## Finding the pressure at which SrRuO3 (cubic perovskite) reaches a target density

The question addressed here is which pressure brings the density of SrRuO3 (cubic perovskite) to 6.41 g/cm³, to within 0.02 g/cm³, and it is answered by a series of MACE-MPA-0 calculations with MACE. Within the present set of calculations, the setting can take only the values 0, 2.5, 5 and 10 GPa, and values in between are not accessible.

We begin at 0 GPa, where the calculation yields 6.23 g/cm³. As the current result is too low and pressure raises the density, the search continues on the side this indicates, with 5 GPa. That run gives 6.40 g/cm³. Since this falls inside the tolerance, the search ends, after two runs in total.